We searched for the strain along [0001] under uniaxial stress at which the density of LaScFeBiO6 (R3) equals 6.84 g/cm³ to within 0.01 g/cm³. All runs used SevenNet-l3i5 as implemented in SevenNet 0.13.0. Runs can be performed at -1.5, -0.75, 0, +0.75 and +1.5 %, and at no other setting.

A first calculation at +0.75 % yielded 6.78 g/cm³.

So far the result is too low. It is known that stretching a crystal usually lowers its density. The search therefore moves to -0.75 %. There the value is 6.84 g/cm³. This lies within the tolerance of the target value. No further runs are needed.